# Looking through films with (11-20) faces for a given ionisation energy

Among 11 films with (11-20) faces, I searched for one with an ionisation energy of 5.49 eV, to within 0.08 eV, calculating candidates one by one with PBE in GPAW 26.7.0. The geometries come from an earlier relaxation with r2SCAN. The band gap of each candidate is known from earlier calculations:

```
candidate         crystal structure             film  band gap (eV)
SiGe(11-20)                   P-6m2  9.8 Å, H-capped            1.3
AlGaInAs3(11-20)               P3m1            8.2 Å            1.2
MgCdSeS(11-20)                 P3m1            8.3 Å            2.3
KSn2AsBr2(11-20)              P-6m2            4.2 Å            1.2
HgCdTe2(11-20)                  R3m            4.7 Å            1.8
Na2PdC2(11-20)                P-3m1            8.9 Å            0.7
NaCNO(11-20)                    R3m            5.2 Å            4.5
Mg2PCl(11-20)                 P-6m2           11.2 Å            1.6
BaS(11-20)                NiAs type            6.6 Å            1.5
NaYS2(11-20)                   R-3m            7.9 Å            2.4
Pb2SeS(11-20)                  R-3m            4.3 Å            1.6
```

Among films with (11-20) faces, a larger band gap has mostly gone with a higher ionisation energy in earlier results, so I let that guide which candidate to try. The first candidate is MgCdSeS(11-20), and its ionisation energy comes out as 6.31 eV. To bring the value down I go to a smaller band gap: SiGe(11-20) at 1.3 eV gives 4.58 eV. Drawing a straight line through the two most recent results, the target corresponds to a band gap of roughly 1.8 eV. Of the candidates left, HgCdTe2(11-20) (1.8 eV) is nearest, and its result is 5.09 eV. I made three runs in total and stop here. The band gap of the wanted crystal should lie between 1.8 eV and 2.3 eV, according to the results and the guiding rule, yet no candidate left to try falls between those values. The closest I came was 5.09 eV, for HgCdTe2(11-20).